**Locating a desired minimum optical phonon frequency among crystals of space group R3**

Which of 10 crystals of space group R3 comes to a minimum optical phonon frequency of 39 cm⁻¹, within 1 cm⁻¹? Calculations with PBE+D3(BJ) in VASP, made one candidate at a time, answer this. I list below the volume per atom of the candidates, as known from earlier calculations.

| candidate | volume per atom (Å³) |
|---|---|
| ZrZnI6 | 36.258 |
| SnPbBr6 | 34.103 |
| BiSbI6 | 41.257 |
| BiSbBr6 | 34.451 |
| TiPbI6 | 38.312 |
| Hf3SeS5 | 22.025 |
| TiPbCl6 | 27.383 |
| CdGeBr6 | 29.552 |
| ZnSnBr6 | 29.389 |
| CdGeCl6 | 25.294 |

Earlier results for crystals of space group R3 show that those with a larger volume per atom mostly have a lower minimum optical phonon frequency, and I used this to guide the choice. A first calculation for TiPbI6 gave 28 cm⁻¹. As the result was below the target, the next candidate needed a smaller volume per atom. BiSbBr6, with 34.451 Å³, gave 39 cm⁻¹. Its value matches the target of 39 cm⁻¹ within the tolerance, so this is the crystal I was looking for.